## A computational search of films that contain chlorine for a specified electron affinity

This search targets an electron affinity of 2.614 eV, within 0.100 eV, among 14 films that contain chlorine. Each candidate is calculated separately with HSE06@PBE in GPAW. The structures used here were obtained from an earlier relaxation with PBEsol.

Below, each candidate is given with its band gap from prior calculations.

```
candidate           crystal structure                     film  band gap (eV)
BaCl2(001)                       Pnma                    4.7 Å           7.13
CsRbCl2(10-10)                  P-3m1                   16.0 Å           5.82
NaAgCl2(110)                   P4/mmm                    8.3 Å           3.01
BaHCl(100)                     P4/nmm                    8.7 Å           4.63
Cs2HfCl6(111)                   Fm-3m                    5.9 Å           5.93
K4NaCl5(001)                     I4/m                    9.2 Å           6.24
KTlCl2(10-10)                   P-3m1                    7.5 Å           4.64
SrCl2(010)                       Pnnm                   16.6 Å           6.42
Ca2SbCl(11-20)                   P3m1                    4.6 Å           2.03
Al2Ga2SbP2Cl3(100)                  –  10 Å, Sb at the surface           1.96
PbCl2(100)                       Pnma                    7.5 Å           3.76
Mg3H2I2Cl2(100)                     –    7 Å, I at the surface           3.37
CdBiS2Cl(001)                    Pnma                   12.5 Å           1.89
LiInAsCl(11-20)                   R3m                    6.3 Å           1.78
```

Earlier results for films that contain chlorine show that a larger band gap mostly goes with a smaller electron affinity, which guides the choice of candidates.

We start with Cs2HfCl6(111), which gives 1.902 eV.

Too low: the next candidate needs a smaller band gap. BaHCl(100), at 4.63 eV, yields 0.947 eV.

BaHCl(100) departs from the rule of thumb, as its result lies further from the target. Factors beyond band gap play a role. Since the value lies below the target, we choose LiInAsCl(11-20), a crystal with a smaller band gap (1.78 eV). It returns 3.744 eV.

Drawing a straight line through the last two results suggests a band gap near 2.93 eV. The nearest remaining candidate is NaAgCl2(110) (3.01 eV), giving 3.175 eV.

The result exceeds the target. We turn to PbCl2(100), whose band gap is larger at 3.76 eV, and obtain 2.642 eV.

This crystal meets the target of 2.614 eV within the tolerance, so the search stops here.